This search looks for the biaxial strain in the (110) plane giving VAlFe2 (Heusler) a density of 6.70 g/cm³, with a tolerance of 0.02 g/cm³. Each run is a PBE calculation in VASP. For reference, the available settings are -2, -1, 0, +1 and +2 %, and no others.

We begin at 0 %, which gives 6.80 g/cm³.

Because stretching a crystal usually lowers its density, and the current value is too high, +1 % is the setting to try next. It gives 6.71 g/cm³. Inside the tolerance, so no further runs are needed. Two runs in all.